The biaxial strain in the (0001) plane at which KNbO3 (R3m) reaches a chosen minimum direct gap

The task was to determine the biaxial strain in the (0001) plane that brings the minimum direct gap of KNbO3 (R3m) to 5.24 eV within 0.02 eV. I used G0W0@PBEsol in VASP for this. The calculations used crystal structures that had previously been relaxed with PBE. Runs are possible only at the following settings: -1, 0, +1 and +2 %.

The first run, at 0 %, gave 5.11 eV. Since the value was too low and the direction was not yet known, I made a second run at −1 %, obtaining 4.96 eV.

The last two runs, joined by a straight line, suggest about +0.9 %. At +1 %, the nearest setting available, the result was 5.23 eV. With this result the target is met within the tolerance, after three runs.